For AgNO2 (Imm2), the strain along [100] under uniaxial stress is to be found at which the density comes to 4.94 g/cm³, with a tolerance of 0.01 g/cm³. The runs are done with r2SCAN+D3(BJ) in the unnamed plane-wave code. Runs may be carried out at -1.2, 0, +1.2 and +2.4 %, and at no other settings.

The search is started at 0 %, where 4.90 g/cm³ results.

It is known that stretching a crystal usually lowers its density. With the current value too low, the search was therefore moved to −1.2 %, which gave 4.93 g/cm³. With this, the target of 4.94 g/cm³ is met within the tolerance, and the search is ended.